Matching a wanted Young's modulus within crystals of space group Immm

Out of 12 crystals of space group Immm, we want the one with a Young's modulus of 342 GPa, within 10 GPa. Candidates are calculated in turn with PET-MAD-S 1.6, using UPET. Here is the mean nearest-neighbour distance of each candidate, as found in earlier calculations.

| candidate | mean nearest-neighbour distance (Å) |
|---|---|
| HfTi4N5 | 2.12 |
| Ba3Al2In2 | 3.11 |
| Hf2NbCN2 | 2.24 |
| GaIn2Te2Se | 2.93 |
| Ta2NbC3 | 2.22 |
| Ta2VC3 | 2.16 |
| GaIn2S3 | 2.73 |
| Sc2InN3 | 2.24 |
| Sc2GaN3 | 2.16 |
| HfTi2CN2 | 2.17 |
| Sc2AlN3 | 2.11 |
| Ta3V2C5 | 2.16 |

For crystals of space group Immm, earlier results point to a pattern: when the mean nearest-neighbour distance is larger, the Young's modulus is mostly lower. We choose candidates with that in mind.

The first candidate is HfTi4N5, and its Young's modulus comes out as 367 GPa. Too high. We move to a larger mean nearest-neighbour distance and take HfTi2CN2, with 2.17 Å, which gives 403 GPa. HfTi2CN2 went the wrong way despite its mean nearest-neighbour distance. So mean nearest-neighbour distance alone does not decide it, and the search goes on. Since that is too high, we choose Hf2NbCN2, with a larger mean nearest-neighbour distance of 2.24 Å, and obtain 348 GPa. That matches the target 342 GPa within the tolerance, so this is the crystal we wanted.